We search for the biaxial strain in the (100) plane that brings the minimum direct gap of Mg2Zn2SeS3 (Amm2) to 2.98 eV within 0.02 eV, using HSE06@PBE in GPAW 26.7.0. We relax all structures with PBE before these calculations. We can run calculations only at -2, -1, 0, +1 and +2 %.

The search begins at 0 %, which gives 3.10 eV. That lies above the target. One run cannot show which way to move, so the next run goes to +1 % and gives 2.98 eV. That meets the target of 2.98 eV within the tolerance, and the search stops.